Target: a density of 8.529 g/cm³ for Ni2PdRuGe4 (Pm), within 0.010 g/cm³. Setting: biaxial strain in the (100) plane. Method: MACE-MPA-0 in MACE. Calculations are available only at 0, +0.75, +1.5 and +2.25 %.

At 0 %, the result is 8.592 g/cm³. So far the value is too high. The next setting is +0.75 %, chosen because stretching a crystal usually lowers its density. It gives 8.527 g/cm³. The result lies within the tolerance. The search ends after two runs. An interpolation between the runs places exactly 8.529 g/cm³ at about +0.727 %.